### Searching antimony-doped crystals for a wanted change in volume per atom

We have 10 antimony-doped crystals. We want one with a change in volume per atom of 1.51 %, give or take 0.10 %. Each candidate is calculated separately with PBE in Quantum ESPRESSO 7.5. From earlier calculations, we already know the distance to the site's neighbours of each candidate. Here they are.

```
candidate  crystal structure                      defect  mean distance to neighbours (Å)
YPtBi           half-Heusler  Sb-doped, cell of 24 atoms                           2.8555
SrTe               rock salt  Sb-doped, cell of 32 atoms                           3.3488
CrAgSeS                  R3m  Sb-doped, cell of 28 atoms                           2.7989
Sn4As3P                Pm-3m  Sb-doped, cell of 32 atoms                           2.8801
Ge3Sn3N8                  C2  Sb-doped, cell of 28 atoms                           2.0454
SiGe3O8                 Cmmm  Sb-doped, cell of 48 atoms                           2.0111
HfVO4                 Pmn2_1  Sb-doped, cell of 24 atoms                           2.0318
ZrO2                P4_2/nmc  Sb-doped, cell of 24 atoms                           2.1115
Ca2Mg3Si                R-3m  Sb-doped, cell of 24 atoms                           3.1503
BeSnAs2                  R3m  Sb-doped, cell of 28 atoms                           2.6808
```

Among antimony-doped crystals, earlier results link the two properties. A larger distance to the site's neighbours mostly comes with a smaller change in volume per atom. That guides the next choice.

1. The search begins with Sb-doped SiGe3O8. Its change in volume per atom is 4.39 %.
2. That is too high. So we want a crystal whose distance to the site's neighbours is larger. We take Sb-doped YPtBi, with a distance to the site's neighbours of 2.8555 Å. It gives -0.70 %.
3. That is too low. So we want a crystal whose distance to the site's neighbours is smaller. We take Sb-doped ZrO2, with a distance to the site's neighbours of 2.1115 Å. It gives 1.48 %.

That is close enough to the target. This crystal is the one, and it took three runs to find.